Which of 15 crystals of space group R-3m has a density of 2.4 g/cm³, within 0.3 g/cm³? The density is calculated with PBE in the unnamed code, one candidate at a time.

Known beforehand for all candidates is the mean atomic mass, given here:

```
candidate,mean atomic mass (u)
CaGeF2,37.68
Al4N3,21.42
YOF,41.30
Mg3Sn2N2,48.34
RbNa2,43.82
InBi2F3,98.30
Tl3H2,123.03
CaC6,16.02
Ga3Se,72.03
Ta6Mo,168.81
SiC2,17.37
InB2,45.48
Ca2F3,27.43
Al3In2N5,38.06
Sc2F3,29.38
```

Previous results on crystals of space group R-3m indicate that the density is mostly higher when the mean atomic mass is higher. This trend directs the search. The search starts with Sc2F3, which gives 3.2 g/cm³. This is too high, so the next candidate has a lower mean atomic mass: Al4N3, with 21.42 u. It gives 3.7 g/cm³. With Al4N3, the value moved away from the target instead of toward it. The mean atomic mass is only a rough guide. The search proceeds. Since the value is above the target, the search moves to a lower mean atomic mass. CaC6, at 16.02 u, yields 2.5 g/cm³. The crystal meets the criterion, so no further candidate is needed. Total: three runs.